This section describes a search among 10 crystals of four elements for an effective hole mass of 0.31 mₑ, with a tolerance of 0.06 mₑ. Calculations are performed with WC in SIESTA, one candidate at a time. The geometries are those obtained from an earlier relaxation with PBEsol. Earlier calculations provide the band gap for each candidate. These values are collected below.

```
candidate,band gap (eV)
TaCoSn2O6 (Fm-3m),0.526
Sr3HfSnO7 (I4mm),2.900
Zr2HfSiO8 (I-4),4.087
BaSrZr2O6 (Amm2),3.172
AlAgTeS (I2_12_12_1),1.049
SrLaGaO4 (I4mm),3.295
ZrTiPb2O6 (I4mm),2.166
ZrHfPb2O6 (P4mm),2.120
Sc3AlGa2N6 (Cm),2.727
Al3GaIn2P6 (P31m),1.438
```

In earlier results for crystals of four elements, the effective hole mass is mostly larger when the band gap is larger. The selection of candidates is based on this.

1. A first calculation is made for BaSrZr2O6, yielding 1.28 mₑ.
2. The last result exceeds the target. A candidate with a smaller band gap is therefore calculated: Al3GaIn2P6 (1.438 eV), which yields 0.30 mₑ.

With this result inside the tolerance, the crystal is identified as the one sought, after two runs.